The question is which biaxial strain in the (10-10) plane brings the in-plane stress of BaAg2S2 (P-3m1) to −3.56 GPa within 0.30 GPa. It is answered by runs with PBEsol in ABINIT. Results can be obtained at -3, -1.5, +1.5 and +3 % only.

The search starts at +1.5 %. The result is 1.54 GPa. So far the value is too high. It is known that more stretching needs more tensile stress. This points to −1.5 % as the next setting. The result is −1.67 GPa.

Joined by a straight line, the last two runs reach the target at about −3.3 %. So the next run is at −3 %, the nearest setting available. It gives −3.47 GPa. This is within the tolerance. The search ends.